**Target density of states near the Fermi level: a search among crystals of space group R3m**

We are looking among 15 crystals of space group R3m for one with a density of states near the Fermi level of 0.236 states/eV per atom, give or take 0.010 states/eV per atom. Candidates are calculated one by one with PBEsol in SIESTA 5.4.2. Earlier calculations give the following volume per atom for each candidate.

```
candidate    volume per atom (Å³)
HfNbCN                       11.3
GaInBi2                      35.4
SiGeSn2                      28.2
GaInSb2                      32.1
NbSi4Ge4C                    19.4
Cu2Ag3PdSn2                  16.7
Ge3C                         17.5
TaVCN                         9.9
CuPtSeO                      14.2
AuSbS2                       21.8
GePb5C4                      21.4
Si4Ge4PbC                    20.7
AlCuO2                       11.0
GaAgSeO                      15.4
AlIn3Bi2P2                   30.2
```

The choice is guided by earlier results for crystals of space group R3m, where a larger volume per atom usually came with a lower density of states near the Fermi level.

Starting with TaVCN, we get a density of states near the Fermi level of 0.412 states/eV per atom.

Since the value is too high, we try NbSi4Ge4C, which has a larger volume per atom of 19.4 Å³. Result: 0.415 states/eV per atom.

That went the wrong way. NbSi4Ge4C does not follow the rule of thumb, which tells us volume per atom is not all that counts. On with the search. Since the value is too high, we try SiGeSn2, which has a larger volume per atom of 28.2 Å³. Result: 0.181 states/eV per atom.

Since the value is too low, we try AuSbS2, which has a smaller volume per atom of 21.8 Å³. Result: 0.213 states/eV per atom.

That is too low, so we move to a crystal with a smaller volume per atom: Si4Ge4PbC, at 20.7 Å³. It gives 0.236 states/eV per atom.

So this is the one, and the search ends here.